## Al2Pd (antifluorite): thickness of a film with (311) faces required for a target mean nearest-neighbour distance

Question: at which thickness of a film with (311) faces does the mean nearest-neighbour distance of Al2Pd (antifluorite) reach 2.484 Å, within 0.003 Å? Answered by calculations with PET-MAD-S 1.6 in UPET. Settings that can be run are limited to 3.6, 5.3, 7.1 and 8.9 Å.

At 7.1 Å the first run gives 2.473 Å. Below target. To find the direction, a second run at 3.6 Å: 2.417 Å.

Moving the other way, to 8.9 Å, gives 2.483 Å. That meets the target 2.484 Å within tolerance. Search stopped after three runs.